At what pressure does the band gap of ZrHfGe2O8 (Pmm2) reach 2.493 eV, to within 0.010 eV? We answer this with calculations using HSE06@PBE in GPAW. We start from structures that had already been relaxed with PBE+D3(BJ). We are restricted to the settings 0, 2, 4 and 8 GPa, and no other runs can be performed.

The first run, at 0 GPa, gives 2.413 eV. With the first setting taken from one end of the range, the value it gives is too low, and so the search can only continue in one direction. Moving on to 4 GPa, we obtain 2.563 eV. If the last two results are joined by a straight line, the target falls at about 2.1 GPa. We calculate at 2 GPa, the available setting nearest to it, and get 2.487 eV. The result is within the tolerance of the target, so we stop here, having made three runs.

To close the exercise, the table below summarizes each run in the sequence in which it was made.

```
pressure (GPa)	band gap (eV)
0	2.413
4	2.563
2	2.487
```